Among 9 crystals of space group R-3m, the aim was to find one whose maximum atomic spin moment is 2.08 μB, give or take 0.05 μB. Each candidate was calculated in turn with r2SCAN, using GPAW. For the geometries, I used structures that had been relaxed with PBEsol beforehand. From earlier calculations, the density of states near the Fermi level of each candidate is as follows:

| candidate | DOS within 0.2 eV of the Fermi level (states/eV per atom) |
|---|---|
| Fe6Si | 0.6 |
| FeNi | 0.8 |
| Al2Fe4Co | 0.6 |
| MnZnTe2 | 0.4 |
| In2Fe4Co | 0.6 |
| CoPd | 1.0 |
| ZnCrTe2 | 0.4 |
| LiVTe2 | 0.8 |
| Ga2Fe4Co | 0.6 |

Among crystals of space group R-3m, a higher density of states near the Fermi level usually goes with a smaller maximum atomic spin moment, at least in earlier results. That steered which candidates I picked.

First up was ZnCrTe2, at 3.32 μB. With the result too high, I turned to FeNi, which has a higher density of states near the Fermi level (0.8 states/eV per atom), and obtained 2.82 μB. Since the result is above the target, I picked CoPd, whose density of states near the Fermi level is higher, at 1.0 states/eV per atom. It came out at 2.12 μB. This crystal fits the target, so no further candidates needed checking.